The task here is to find the strain along [001] under uniaxial stress at which the density of PdPtTe2 (Pmmm) comes to 8.75 g/cm³, within 0.01 g/cm³. We answer it by calculation with PBEsol in Quantum ESPRESSO 7.5. We are restricted to the settings -1.5, 0, +1.5 and +3 %, since these are the only ones for which calculations can be run.

At 0 %, the starting point, the result is 8.67 g/cm³. Since the value is too low and a single run gives no direction, a further run follows at +1.5 %. It gives 8.70 g/cm³. A linear estimate from the last two runs places the target near +4.0 %. We take the nearest available setting, +3 %, and obtain 8.75 g/cm³. The result meets the target of 8.75 g/cm³ within the tolerance, which ends the search after three runs.